Question: at which strain along [100] under uniaxial stress does the density of Sn2NF (Pmn2_1) reach 5.985 g/cm³, within 0.005 g/cm³? Answered by calculations with rev-vdW-DF2 in VASP. Only the settings -3, -2, -1 and 0 % are available for calculation.

Starting at −3 %: 6.054 g/cm³. The value is too high. Given that stretching a crystal usually lowers its density, the appropriate next setting is −2 %. The run with −2 % gives 6.018 g/cm³. A straight line through the last two runs reaches the target at about −1.1 %. The nearest available setting is −1 %, which gives 5.984 g/cm³. The target is 5.985 g/cm³, and this result is within the tolerance. Total: three runs.

All runs described above are listed below in the order in which they were made.

| strain (%) | density (g/cm³) |
|---|---|
| −3 | 6.054 |
| −2 | 6.018 |
| −1 | 5.984 |